The task is to identify which of 11 crystals that contain tin has a band gap of 1.5 eV within 0.1 eV. Candidates are calculated one after another with PBE, using GPAW 26.7.0. Prior to these calculations, all structures had been relaxed with PBEsol.

The table below summarizes the mean atomic mass of each candidate, which does not need to be calculated.

```
candidate,mean atomic mass (u)
CuAgPdSn (Pmm2),99.14
SrSn2PbO6 (P4/mmm),62.82
Ge2SnTe2Se (P3m1),99.69
Ag2AuSn (Pm),132.85
SnSeS (Cm),76.58
GeSnTeSe (R3m),99.48
SnPbBi2O6 (Pmm2),83.99
HfSn3O8 (C2/m),55.22
Cs6ZnSnS6 (Cm),83.85
SiSn (Pmm2),73.40
AuPd2Sn (Ama2),132.13
```

For crystals that contain tin, a higher mean atomic mass has been found in earlier results to go mostly with a smaller band gap, and the selection was guided accordingly.

For CuAgPdSn, the first candidate, the band gap is calculated to be 0.0 eV. As the value falls short of the target, a candidate with a lower mean atomic mass is chosen, namely SrSn2PbO6 (62.82 u), which yields 1.5 eV. This crystal is thus the one sought, and no further candidates were calculated. In total, two runs were made.